Which of 13 crystals of space group I-4 reaches a volume per atom of 23.7 Å³, within 0.7 Å³? We answer this with PET-MAD-S 1.6+D3(BJ) in UPET, calculating one candidate at a time. The mean atomic mass is available in advance for every candidate and appears in the table below.

| candidate | mean atomic mass (u) |
|---|---|
| In5As4P | 90.5 |
| AlGa4N5 | 37.6 |
| Li2LuYF8 | 35.8 |
| GaCu2BSe4 | 65.4 |
| ZnAlGaS4 | 41.5 |
| VBS4 | 31.7 |
| GaInAg2Te4 | 113.8 |
| ZnAlBS4 | 33.1 |
| Zn2GeSnAs4 | 77.7 |
| Al5AsP4 | 33.4 |
| ZnBeGaCuS4 | 42.0 |
| ZnGa2S4 | 47.6 |
| ZnGePbSe4 | 94.4 |

The search draws on a trend from earlier results: crystals of space group I-4 with a higher mean atomic mass mostly have a larger volume per atom.

We start with Al5AsP4, whose volume per atom comes out as 20.7 Å³. To raise the value, the next candidate is ZnGa2S4, with a higher mean atomic mass of 47.6 u. It gives 20.5 Å³. The rule of thumb fails for ZnGa2S4, whose result moves away from the target. Other factors besides the mean atomic mass matter. Since the value is too low, we move to a higher mean atomic mass and calculate GaCu2BSe4 (65.4 u), which yields 19.0 Å³. Against the rule of thumb, GaCu2BSe4 lands further from the target. The mean atomic mass alone does not decide the outcome. To raise the value, the next candidate is In5As4P, with a higher mean atomic mass of 90.5 u. It gives 27.4 Å³. The last two results, joined by a straight line, point to a mean atomic mass of about 79.4 u. Of the candidates left, Zn2GeSnAs4 lies closest with 77.7 u. It gives 23.5 Å³. That matches the target of 23.7 Å³ within the tolerance, and the search ends after five runs.